At which biaxial strain in the (001) plane does the volume per atom of Sr2HfTiO6 (Fm-3m) reach 12.83 Å³, within 0.04 Å³? We answer this with PET-OMAD-S calculations in UPET 0.3.1. We can run the calculations only at -2, -1, 0, +1 and +2 %.

Starting at +1 %, we obtain 12.90 Å³.

So far the result is too high. We know that stretching a crystal usually gives it more volume, so the next run uses 0 % and gives 12.71 Å³.

We find no setting that hits 12.83 Å³. The results for 0 % and +1 % sit on either side of it, both outside the tolerance. Of the two, +1 % is closer, with 12.90 Å³. A straight line through both results crosses 12.83 Å³ near +0.6 %.